Among 9 crystals that contain molybdenum, we calculate the minimum direct gap of one candidate at a time with r2SCAN+rVV10 in VASP, looking for one within 0.020 eV of 1.008 eV. The structures themselves were not relaxed in these calculations. That step had been done earlier with PBE+D3(BJ). What we already know is the mean atomic mass of each crystal:

```
candidate   structure  mean atomic mass (u)
TaMo2SbO11        R3m                    45
MoSeS           P-3m1                    69
W3MoSeS7         P3m1                    79
WMoS4             R3m                    68
Mo2SeS3          P2/m                    61
WMoSe2S2         P3m1                    84
WMoS4              Pm                    68
MoTeS              Cm                    85
Mo2TeSe3         Imm2                    93
```

For crystals that contain molybdenum, earlier results show that mean atomic mass and minimum direct gap tend to move in opposite directions: a higher mean atomic mass mostly means a smaller minimum direct gap. We use this to pick the next candidate. The first candidate is TaMo2SbO11, with a minimum direct gap of 3.358 eV. The result is above the target, so we turn to a crystal with a higher mean atomic mass, namely Mo2TeSe3 (93 u), which gives 1.007 eV. With this result, the search is over: this is the crystal we wanted, found after two runs.